# Finding the right density among crystals that contain niobium

Which of 9 crystals that contain niobium has a density of 6.122 g/cm³, to within 0.200 g/cm³? To find out, the density is calculated for one candidate at a time with LDA in GPAW.

What we do know beforehand is the mean atomic mass of every candidate, as follows.

| candidate | mean atomic mass (u) |
|---|---|
| NbWTeS3 (P3m1) | 83.42 |
| Nb2W3Mo2 (C2/m) | 132.75 |
| Na2TaNbO6 (R3) | 41.58 |
| Li2NbSbO6 (R-3) | 32.45 |
| NbGe (rock salt) | 82.77 |
| Nb6InCd (Pm-3) | 98.08 |
| Li2TaNbO6 (R3) | 38.37 |
| TaNbSi (Fmmm) | 100.65 |
| TaNbP2 (Imm2) | 83.95 |

Looking at earlier results for crystals that contain niobium, a higher mean atomic mass generally comes with a higher density. This trend, limited to crystals that contain niobium, shapes the search. We start with Li2NbSbO6, which gives 5.301 g/cm³. Too low, so we turn to a higher mean atomic mass, choosing Na2TaNbO6 (41.58 u), which gives 6.039 g/cm³. With that result, the search has found its crystal, after two runs.